### Which strain along [0001] under uniaxial stress brings MgZnSe2 (R-3m) to the target mean nearest-neighbour distance?

Using PBEsol in SIESTA 5.4.2, we look for the strain along [0001] under uniaxial stress at which MgZnSe2 (R-3m) has a mean nearest-neighbour distance of 2.6774 Å, give or take 0.0008 Å. Calculations are only available at the following settings: -2, -1, 0, +1 and +2 %.

The first run, at -2 %, gives 2.6739 Å.

So far the result is too low. We know that stretching a crystal usually moves its atoms apart, and that points the search toward 0 %. The run with 0 % gave 2.6813 Å.

Drawing a straight line through the last two results puts the target at about -1.1 %. We run at -1 %, the closest setting available, and get 2.6775 Å.

That is inside the tolerance for a target of 2.6774 Å, so we stop after three runs.